Which of 12 crystals of space group R-3 has a band gap of 0.77 eV, within 0.10 eV? The band gap is calculated for one candidate at a time with PBEsol in the unnamed code. Earlier calculations provide the volume per atom for all candidates, shown in the table.

```
candidate  volume per atom (Å³)
MnNiO3                     9.01
MnZnF6                    11.95
ZnSnO3                    11.41
Ba2TaBiO6                 15.53
CaMnF6                    14.60
C                          5.54
Al2O3                      9.00
Br                        32.12
Si                        17.72
TiGeO3                    14.12
Mo3Se4                    20.70
MnSnF6                    15.19
```

For crystals of space group R-3, earlier results suggest that the band gap is mostly smaller where the volume per atom is larger. The choice of candidates follows this trend. First, Al2O3 is calculated. Its band gap is 5.82 eV. To bring the value down, a crystal with a larger volume per atom is chosen: Br, at 32.12 Å³. It gives 0.77 eV. With this result the target is met, and the search among the crystals is complete.